For BN (single layer), we look for the share of N replaced by P at which the in-plane Young's modulus comes to 181.80 N/m within 7.00 N/m. All runs use PBEsol and are done in VASP 6.6.1. Runs can be done at 0, 16.7, 50, 83.3 and 100 %, but not at any setting in between or beyond.

At 0 %, the first result is 276.59 N/m.

The first run used the setting at one end of the range, and its value came out too high. That leaves only settings on one side, so the next run uses 50 %. It gives 177.08 N/m. That meets the target of 181.80 N/m. The search is complete after two runs.